Cs2PtCl6 (Fm-3m): finding the share of Cs replaced by Rb that gives the wanted lattice parameter a

Here the goal is a lattice parameter a of 10.183 Å for Cs2PtCl6 (Fm-3m), within 0.020 Å, and the setting to vary is share of Cs replaced by Rb. All runs use r2SCAN in the unnamed plane-wave code. Runs were only possible at 0, 25, 50, 75 and 100 %, so the answer is limited to those points.

The first run, at 75 %, gives 10.079 Å. To see which way to go from a value that is too low, a second run at 100 % is needed. It gives 9.988 Å. The last two results, joined by a straight line, hit the target at roughly 46 %. So next is 50 %, giving 10.173 Å. That is within tolerance of the target, so the search stops here.